The problem is to find which of 11 crystals that contain sulfur has a longitudinal speed of sound of 4.81 km/s, within 0.10 km/s. The longitudinal speed of sound is calculated with PBEsol in GPAW, for one candidate at a time.

For all candidates, the mean atomic mass is known in advance. The values are as follows.

```
candidate  structure  mean atomic mass (u)
CdGeCS          Pmm2                 57.28
HfSO           P2_13                 75.52
BaNa2S2        P-3m1                 49.49
ZnSiS3            Cc                 37.93
Rb4SnS4        P-43m                 65.42
HgS        rock salt                116.33
Hg4Se3S         P3m1                133.92
LiCrS2         P-3m1                 30.76
InCuSeS         Pmm2                 72.35
AgAuS           Cmcm                112.30
Hg4TeS3         P3m1                128.27
```

For crystals that contain sulfur, earlier results indicate that the longitudinal speed of sound is mostly lower where the mean atomic mass is higher. The choice of candidate is guided accordingly.

The first candidate is BaNa2S2. Its longitudinal speed of sound comes out as 4.60 km/s.

The result falls short of the target. We therefore turn to ZnSiS3, whose mean atomic mass is lower at 37.93 u, and obtain 4.78 km/s.

The value is within the tolerance of the target, and this crystal is the one sought.